Using PBE0 in VASP, the band gap is calculated for one candidate after another, in order to find which of 13 crystals of space group I-42m reaches 4.2 eV within 0.1 eV.

For each candidate, the mean nearest-neighbour distance has already been calculated. The values are as follows.

```
candidate   mean nearest-neighbour distance (Å)
NaMg2AlSe4                                 2.49
In4GeSb2Se                                 2.69
Mg2ScCuS4                                  2.40
Mg2AlAgSe4                                 2.47
Mg2GaAuS4                                  2.35
LiMg2GaS4                                  2.35
LiAlCd2Te4                                 2.70
Mg2GaAgS4                                  2.36
NaAlCd2Te4                                 2.73
Al4GeSb2Se                                 2.53
Mg2AlCuS4                                  2.32
Cu2HgGeTe4                                 2.62
Cu2HgSnTe4                                 2.65
```

Among crystals of space group I-42m, the band gap has in earlier results mostly fallen as the mean nearest-neighbour distance rises, and the search is guided accordingly. The first crystal calculated is LiAlCd2Te4, with a result of 3.0 eV. The result lies below the target. The next choice is therefore Al4GeSb2Se, whose mean nearest-neighbour distance of 2.53 Å is smaller. Its result is 2.0 eV. For Al4GeSb2Se, the result moved in the wrong direction, which shows that the mean nearest-neighbour distance is not the sole guide. The search is continued. To raise the result, the search moves to a smaller mean nearest-neighbour distance: Mg2AlCuS4, with 2.32 Å, gives 4.2 eV. As this agrees with the target value of 4.2 eV within the tolerance, this crystal is the one sought.